# Matching a desired density within crystals that contain iron

From a pool of 9 crystals that contain iron, one candidate at a time is calculated with PBE in GPAW 26.7.0, with the goal of finding a density of 5.3 g/cm³ to within 0.2 g/cm³.

Each candidate is listed below together with its mean atomic mass, which is known beforehand.

| candidate | mean atomic mass (u) |
|---|---|
| FePt (CsCl type) | 125.46 |
| TiFeSb (half-Heusler) | 75.16 |
| Fe5Ni (Cmmm) | 56.32 |
| FeRu (R-3m) | 78.46 |
| Ba2FeMoO6 (Fm-3m) | 52.24 |
| FeSn2H6 (Fm-3m) | 33.26 |
| TaFe6Si6 (P6/mmm) | 52.66 |
| FeCo7 (Pmm2) | 58.55 |
| Al2FeRu (P4/mmm) | 52.72 |

In the case of crystals that contain iron, earlier work shows that a higher mean atomic mass is largely associated with a higher density, and the search is steered accordingly.

We begin with Al2FeRu, for which the density is 6.8 g/cm³. With the value too high, a lower mean atomic mass is sought, and FeSn2H6 (33.26 u) is selected. It returns 5.3 g/cm³. Agreement with 5.3 g/cm³ is achieved within the tolerance, identifying this crystal as the one sought.